I search for the thickness of a film with (11-20) faces that gives Al2AsP (R3m) an electron affinity of 4.554 eV (tolerance 0.030 eV), calculating with PBEsol in VASP 6.6.1. Runs are possible at 5.9, 9.9, 13.8 and 17.8 Å only, so I have to work with those points.

I start at 5.9 Å, which gives 5.195 eV. With the first run at an end of the range and its value too high, only settings on one side remain. I tried 9.9 Å and got 4.725 eV. The step went the right way but fell short. At 13.8 Å, further on, I get 4.677 eV. Right direction, too small a step. Next run at 17.8 Å: 4.571 eV. Close enough to 4.554 eV. I stop the search after four runs.